# Dependence of the volume per atom of GeSe (rock salt) on the pressure

Calculations with PBEsol, performed in GPAW, are used to find the pressure at which GeSe (rock salt) has a volume per atom of 20.86 Å³, allowing a deviation of 0.04 Å³. Calculations are available only at the settings 0, 1, 2 and 3 GPa.

The search begins at 1 GPa, where the result is 21.12 Å³. The value so far is too high. Since pressure lowers the volume per atom, the next run used 2 GPa, which gave 20.84 Å³.

That result is within the tolerance, and the search is complete after two runs. If the results are interpolated, the setting that gives exactly 20.86 Å³ is about 1.93 GPa.